Finding the biaxial strain in the (010) plane at which NbZn2BiN4 (Pm) reaches the wanted in-plane stress

The task was to find, by calculation with PET-OMAD-S in UPET 0.3.1, the biaxial strain in the (010) plane at which NbZn2BiN4 (Pm) has an in-plane stress of 2.476 GPa within 0.300 GPa. Keep in mind that we can run it at -1.5, -0.75, +0.75 and +1.5 %, and at no other setting.

Starting at -1.5 %, the result was -3.508 GPa. The value so far is too low. Since more stretching needs more tensile stress, the next setting belongs on the side that corrects this, so I tried +0.75 %, which gives 1.769 GPa. The result moved towards the target but didn't reach it, so I went on to +1.5 %, which gave 3.502 GPa. The two neighbouring settings +0.75 % and +1.5 % give results on either side of 2.476 GPa, and neither is within the tolerance. The better of them is +0.75 %, with 1.769 GPa. A straight line between the two results meets the target at about +1.06 %, which falls between the available settings.